Problem: find the strain along [11-20] under uniaxial stress for which the volume per atom of Si3GeSnC3 (P3m1) is 14.35 Å³, within 0.01 Å³. Method: calculations with GFN1-xTB, carried out in tblite. We are restricted to runs at -1.6, -0.8, 0, +0.8 and +1.6 %.

At 0 %, the first calculation gives 14.32 Å³. It is known that stretching a crystal usually gives it more volume. Since the value so far is too low, this points the search toward +1.6 %, and that setting gives 14.45 Å³. Since the target falls between the values found at 0 % and +1.6 %, we try +0.8 %, which lies between them, and obtain 14.39 Å³. The settings 0 % and +0.8 % are neighbours, and the target of 14.35 Å³ lies between their results, but neither result is within the tolerance. The closer of the two is 0 %, with 14.32 Å³. A straight line between the two results reaches the target at about +0.34 %.